Setting the mean nearest-neighbour distance of Hf2Ge (I4/mcm) through the biaxial strain in the (100) plane

The task is to find the biaxial strain in the (100) plane at which Hf2Ge (I4/mcm) has a mean nearest-neighbour distance of 2.7573 Å, within 0.0030 Å. I use r2SCAN calculations in VASP 6.6.1 for it. The available runs cover -1.5, 0, +1.5 and +3 %, with nothing in between.

The first result, at −1.5 %, is 2.7287 Å.

At this point the result is too low, and stretching a crystal usually moves its atoms apart. That points to +1.5 %, and the run there gives 2.7759 Å.

The linear estimate from the last two runs puts the target at about +0.3 %. At 0 %, the closest setting I can use, the value is 2.7583 Å.

With 2.7583 Å at 0 %, the target is met after three runs.